The question here is at which strain along [111] under uniaxial stress the volume per atom of SiO2 (Fd-3m) reaches 17.209 Å³, within 0.020 Å³. Calculations with PBEsol in Quantum ESPRESSO 7.5 answer it. Since the calculations can only be done at -2.4, -1.2, 0, +1.2 and +2.4 %, the question really comes down to which of these settings gets closest.

I started at 0 %, which gives 17.128 Å³.

The current result is too low, and stretching a crystal usually gives it more volume. Putting those two together, the next setting to try was +1.2 %. It gave 17.222 Å³.

That is close enough: +1.2 % gives 17.222 Å³, and the target of 17.209 Å³ is met after two runs.

To hit 17.209 Å³ exactly, interpolation between the runs suggests a setting near +1.03 %.